The search covers 10 crystals of space group Pmma that contain tungsten, with a target transverse speed of sound of 2.926 km/s and a tolerance of 0.050 km/s. Calculations are made with PET-OMat-S in UPET, one candidate at a time. The table below lists the volume per atom of every candidate, as obtained in earlier calculations.

| candidate | volume per atom (Å³) |
|---|---|
| ZrWN2 | 11.254 |
| NbVW2Si4Ge4 | 14.654 |
| IrW | 15.190 |
| RhW | 14.931 |
| RhIrW2 | 15.058 |
| TiCo4W | 12.097 |
| VWO5 | 11.724 |
| RuWO5 | 11.822 |
| RuW | 15.012 |
| VWN2 | 9.539 |

Earlier results for crystals of space group Pmma that contain tungsten show that those with a larger volume per atom mostly have a lower transverse speed of sound. This is used to guide the choice of candidates.

A transverse speed of sound of 3.863 km/s is obtained for RuWO5, the first candidate. Since the value is too high, RhW is calculated next for its larger volume per atom of 14.931 Å³. The result is 2.896 km/s. This matches 2.926 km/s within the tolerance, so the search is concluded with this crystal.